Calculations with PET-OMAD-S in UPET 0.3.1 serve to find the strain along [0001] under uniaxial stress at which the volume per atom of Ta3ZnMo3Ge (R3) equals 15.811 Å³ within 0.007 Å³. No settings other than 0, +0.8, +1.6 and +2.4 % were accessible to the calculations.

The first run, at 0 %, gives 15.674 Å³.

The result is too low, and because stretching a crystal usually gives it more volume, the search moves to +1.6 %, where the value is 15.762 Å³.

Drawn through the last two runs, a straight line meets the target at about +2.49 %. The next run is at +2.4 %, the nearest setting, and gives 15.809 Å³.

This is close enough to the target, and three runs suffice.